**Target volume per atom for NbN (P6_3/mmc): a search over the pressure**

The aim here is to find the pressure that gives NbN (P6_3/mmc) a volume per atom of 10.45 Å³ within 0.02 Å³. All calculations were done with PBEsol in the unnamed plane-wave code. Only -1, 0, 0.3, 0.7, 1.5, 3, 5, 7.5 and 10 GPa can be used as settings.

A first run at 0.7 GPa results in 10.58 Å³. The value so far is too high. Since pressure lowers the volume per atom, I moved to 7.5 GPa, which gave 10.37 Å³. A linear estimate from the last two points gives about 4.91 GPa, so I chose the nearest available setting, 5 GPa. This yields 10.45 Å³. This falls within the tolerance, which ends the search after three runs.

The table below lists all runs described above, in the order in which I carried them out.

| pressure (GPa) | volume per atom (Å³) |
|---|---|
| 0.7 | 10.58 |
| 7.5 | 10.37 |
| 5 | 10.45 |